A search for a target lattice parameter b of NbWS4 (single layer) by adjusting the share of S replaced by Te

At which share of S replaced by Te does the lattice parameter b of NbWS4 (single layer) come to 5.64 Å, within 0.03 Å? This is answered with calculations using PBEsol in SIESTA 5.4.2. At settings other than 0, 25, 50, 75 and 100 %, no runs could be done.

At 100 %, the first calculation gives 6.19 Å. With the first run at the limit of the range and its value too high, only the settings on the far side were left to try. 50 % came next and gave 5.85 Å. A linear estimate from the last two runs puts the target at about 19 %, so the next run is at 25 %, the nearest setting available. It gives 5.77 Å. The last step was in the right direction but too short. Continuing to 0 % gives 5.63 Å. This meets the target within the tolerance, which ended the search. Exactly 5.64 Å would lie at about 1.8 %, based on interpolation between the runs.